## Finding the biaxial strain in the (10-10) plane that gives ZnAlAsS (R3m) a chosen band gap

Calculations with r2SCAN+D3(BJ), run in GPAW, can tell us at which biaxial strain in the (10-10) plane the band gap of ZnAlAsS (R3m) comes to 1.41 eV, within a tolerance of 0.02 eV. The atomic positions and cell shapes come from an earlier relaxation with r2SCAN, a different method from the one used for the values themselves. The calculations can only be carried out at a fixed set of settings, namely 0, +1, +2 and +3 %.

At +2 %, the starting point, the result is 1.55 eV. The value is above the target, but from one run we cannot yet tell which way the setting should change. A second run at +1 % gives 1.68 eV. Drawing a straight line through the two most recent results points to about +3.1 %. We take the closest setting, +3 %, and get 1.41 eV. This is close enough to the target of 1.41 eV, so the search stops after three runs.